Among 10 crystals that contain lanthanum, which one has a volume per atom of 20.1 Å³ (within 0.3 Å³)? We compute candidates singly with PBEsol in GPAW. For each candidate, the mean atomic mass is already known:

| candidate | structure | mean atomic mass (u) |
|---|---|---|
| La2CdGeO6 | P4/mmm | 55.89 |
| NaLaHfTiO6 | F-43m | 48.43 |
| La2SeO2 | P-3m1 | 77.76 |
| LaTiO3 | cubic perovskite | 46.95 |
| La2TiMoN4 | P-6m2 | 59.71 |
| LaZnPt2 | P4/mmm | 148.61 |
| LiLaAg2 | P4/mmm | 90.40 |
| KLaFeBiO6 | F-43m | 53.88 |
| LaAl2BiO6 | I-42m | 49.78 |
| LaTiSi2 | Pmn2_1 | 60.74 |

We let earlier results guide the choice: for crystals that contain lanthanum, the volume per atom is mostly larger where the mean atomic mass is higher. KLaFeBiO6 comes first. Its volume per atom is 13.2 Å³. Since the value is too low, we choose LiLaAg2, with a higher mean atomic mass of 90.40 u, and obtain 22.3 Å³. A straight line through the last two results places the target at a mean atomic mass of about 81.57 u. Among the remaining candidates, La2SeO2 comes nearest, with 77.76 u, and gives 20.2 Å³. This meets the target 20.1 Å³, so this crystal is the one we look for. The search ends after three runs.